The search looks among 15 crystals that contain lithium for one with a band gap of 6.6 eV ± 0.3 eV. Candidates are calculated one by one with G0W0@PBE in VASP. Before the property calculations, each structure was relaxed with PBEsol. Known values of mean atomic mass for all candidates:

| candidate | structure | mean atomic mass (u) |
|---|---|---|
| BaLiGaP2 | I-4m2 | 55.19 |
| LiBe2BO3F2 | R32 | 13.53 |
| RbLiO | P4/nmm | 36.14 |
| LiTaNbAgO6 | R3 | 48.47 |
| Li2ZrN2 | P-3m1 | 26.62 |
| LiAsO3 | R-3c | 25.97 |
| LiYO2 | P6_3/mmc | 31.96 |
| LiCl | CsCl type | 21.20 |
| SrLi3GaTe4 | P-43m | 76.51 |
| NaLiN2O6 | R-3 | 15.39 |
| Li2O | antifluorite | 9.96 |
| K2LiBiCl6 | P4/mmm | 50.68 |
| LiGaC | P6_3/mmc | 29.56 |
| LiMgF3 | cubic perovskite | 17.65 |
| Li2AlRhO4 | P-3m1 | 25.97 |

Earlier results for crystals that contain lithium show that those with a higher mean atomic mass mostly have a smaller band gap. This guides the choice of candidates.

For Li2O, the first candidate, the band gap comes out at 7.3 eV. That is too high, so a crystal with a higher mean atomic mass comes next: LiBe2BO3F2, with a mean atomic mass of 13.53 u. It gives 9.3 eV. The result for LiBe2BO3F2 moved away from the target, against the rule of thumb, so the mean atomic mass is not all that counts. The search continues. Since the value is above the target, the next candidate has a higher mean atomic mass: LiGaC at 29.56 u, giving 1.6 eV. Joining the last two results by a straight line gives a mean atomic mass of roughly 19.15 u. Among those left, LiMgF3 is nearest at 17.65 u. It yields 9.9 eV. Linear estimate from the last two results: a mean atomic mass of about 22.39 u. Nearest remaining candidate: LiCl (21.20 u). Result: 6.7 eV. This crystal meets the target of 6.6 eV, and the search stops here.